## Point defects in crystals that contain rhenium screened for a given change in volume per atom

We searched 13 point defects in crystals that contain rhenium for one with a change in volume per atom of 5.01 %, within 0.20 %, calculating the change in volume per atom of each candidate in turn with PBE in the unnamed code.

Before the search began, we collected the distance to the site's neighbours of each candidate from earlier calculations, as shown in the table.

```
candidate,crystal structure,defect,mean distance to neighbours (Å)
ScNb3Re2,Imm2,"Mg-doped, cell of 36 atoms",3.1732
Pd3Ru3Re2,C2/m,"Fe-doped, cell of 32 atoms",2.7238
Re7B3,P6_3mc,16.7% S,2.3215
NbReSi,P-62m,"Al-doped, cell of 27 atoms",2.4822
Sr2MgReO6,Fm-3m,"S-doped, cell of 40 atoms",2.2755
FeReAs,P-62m,"Ge-doped, cell of 27 atoms",2.2859
HgReO3,cubic perovskite,"In-doped, cell of 40 atoms",2.1239
TaRe,Cmmm,"Mn-doped, cell of 32 atoms",2.7629
ReMoTe2S2,Imm2,"In-doped, cell of 24 atoms",2.6772
ReB2,P6_3/mmc,"Se-doped, cell of 24 atoms",2.1028
Re2C,P6_3/mmc,"P-doped, cell of 24 atoms",2.2781
ScTaNb2Re2,Imm2,8.33% Zr,2.7343
ReMoO6,P4/nmm,"Ta-doped, cell of 32 atoms",2.0178
```

Previous results for point defects in crystals that contain rhenium pointed to a smaller change in volume per atom in those with a larger distance to the site's neighbours, and this served as the guide for the search.

The search began with Al-doped NbReSi. Its change in volume per atom was calculated as 0.58 %. That was too low, so a crystal with a smaller distance to the site's neighbours came next: Se-doped ReB2, whose distance to the site's neighbours was 2.1028 Å. It gave 5.10 %. This crystal met the requirement, and no further candidates were checked.